Question: which biaxial strain in the (001) plane gives ZnSe (rock salt) a mean nearest-neighbour distance of 2.67 Å, to within 0.01 Å? Runs with UPET 0.3.1 at the PET-OMat-S level settle it. Runs are available only at 0, +1, +2 and +3 %.

At 0 %, the starting value is 2.69 Å. With the first run at an extreme setting and its value too high, the search can only continue to one side. +1 % gives 2.67 Å. That is within tolerance, so no further run is needed. The search took two runs.